Question: at which biaxial strain in the (0001) plane does the strain normal to the plane of Sb2Te2Se (R-3m) reach -1.879 %, within 0.200 %? Answered by calculations with PBE+D3(BJ) in VASP 6.6.1. The calculations can be done at -1.6, -0.8, +0.8 and +1.6 % and at no other settings.

At -0.8 % the first run gives 0.857 %.

Current value: too high. Since a crystal that is stretched in a plane usually gets thinner across it, the next setting is +0.8 %. Result: -0.888 %.

From a linear estimate through the last two points, the target lies at about +1.71 %. The nearest setting available is +1.6 %, which gives -1.760 %.

That meets the target -1.879 % within tolerance. Search stopped after three runs.

The table gives every run in order of execution.

| strain (%) | normal strain (%) |
|---|---|
| -0.8 | 0.857 |
| 0.8 | -0.888 |
| 1.6 | -1.760 |